This search looks among 11 crystals that contain fluorine for one whose minimum direct gap is 1.3 eV within 0.2 eV, calculating candidates one by one with PBE+D3(BJ) in VASP.

For each candidate, the formation energy has already been calculated, and these values are collected in the following table.

```
candidate          structure  formation energy (eV/atom)
YAgI2F2                  R3m                     -2.0963
LiScH2F2                 R3m                     -1.9039
SrLi4Se2F2            P4/mmm                     -1.9162
Ta2PtP3F3                 Cm                     -1.1625
SbAsF6                    Pm                     -2.2323
AsPF10                   P-1                     -2.2115
TaBiF8                  Cmmm                     -2.7463
NaMgF3      cubic perovskite                     -3.2602
NaAsNF                   R3m                     -0.9612
Li2AuF5                 Cmcm                     -1.9541
LiSbBr2F2               P4mm                     -1.7232
```

Among crystals that contain fluorine, a higher formation energy has mostly gone with a smaller minimum direct gap in earlier results, which helped direct the search.

The first candidate is SbAsF6, whose minimum direct gap comes out as 5.0 eV. To bring the result down, we choose a crystal with a higher formation energy, Ta2PtP3F3 at -1.1625 eV/atom, which gives 0.6 eV. The value falls short of the target, so the next candidate has a lower formation energy. This is LiSbBr2F2, with -1.7232 eV/atom, and it gives 1.4 eV. Its value matches the target of 1.3 eV within the tolerance, so this crystal is the one the search was looking for.